## Biaxial strain in the (001) plane as a control on the density of Ta3Co5Rh2Ru2 (Pmm2)

Using PBE in VASP 6.6.1, the biaxial strain in the (001) plane is varied until the density of Ta3Co5Rh2Ru2 (Pmm2) lies within 0.1 g/cm³ of 12.6 g/cm³. Runs are possible at -3, -1.5, 0, +1.5 and +3 % only, so the answer has to be one of these settings.

With the setting at 0 %, the first result is 13.0 g/cm³.

The value so far is too high. Since stretching a crystal usually lowers its density, the next setting is +3 %, which gives 12.6 g/cm³.

With this value inside the tolerance, the search stops after two runs.